One candidate at a time, LDA calculations in the unnamed plane-wave code give the volume per atom of 11 crystals that contain ruthenium, until one reaches 13.3 Å³ within 0.2 Å³. The candidates and their known mean atomic masses are as follows.

```
candidate         mean atomic mass (u)
AlRu (CsCl type)                  64.0
YRu2Si2 (I4/mmm)                  69.4
LaRuAsO (P4/nmm)                  82.7
RuB2 (Pmmn)                       40.9
RuAs (rock salt)                  88.0
NbRu (CsCl type)                  97.0
VRu (CsCl type)                   76.0
RuSi (CsCl type)                  64.6
Al2Ru (Fddd)                      51.7
NbRu (P4/mmm)                     97.0
Al2Ru (I4/mmm)                    51.7
```

Previous work on crystals that contain ruthenium shows that their mean atomic masses and volumes per atom mostly increase together, which guides the selection. We begin with LaRuAsO. Its volume per atom comes out as 17.2 Å³. Since the value exceeds the target, Al2Ru (I4/mmm) follows, with a lower mean atomic mass of 51.7 u. It yields 13.4 Å³. This result lies within the tolerance, which identifies the crystal being searched for.